We sought to identify which of 11 crystals that contain gallium has a c-axis lattice thermal conductivity at 300 K of 10.3 W/(m K), to within 2.0 W/(m K), by calculating the c-axis lattice thermal conductivity at 300 K of one candidate at a time with r2SCAN in the unnamed plane-wave code. Below, the candidates are listed together with their previously known mean atomic mass.

| candidate | structure | mean atomic mass (u) |
|---|---|---|
| Ga6SbP5 | P3m1 | 57.91 |
| AlGaIn2Sb4 | P-4m2 | 101.67 |
| Al2GaIn2P5 | R3m | 50.82 |
| GaIn2SbAs2 | I-4m2 | 95.16 |
| Ga3Ru | P4_2/mnm | 77.56 |
| Ga3In2N5 | R3m | 50.88 |
| Al2Ga3N5 | R3m | 33.32 |
| Al2GaIn2N5 | R3m | 42.34 |
| Al2GaIn2As5 | R3m | 72.79 |
| AlGaInN3 | P3m1 | 42.26 |
| Ga3InSb2As2 | P3m1 | 89.67 |

Among crystals that contain gallium, earlier results show that a higher mean atomic mass generally goes with a lower c-axis lattice thermal conductivity at 300 K. This trend guided the choice of candidates. The first candidate, Ga6SbP5, gave a c-axis lattice thermal conductivity at 300 K of 15.9 W/(m K). With the result above the target, the search moved to Al2GaIn2As5, whose mean atomic mass is higher at 72.79 u, and obtained 11.5 W/(m K). As the value lies within the tolerance, this is the crystal sought, found after two runs.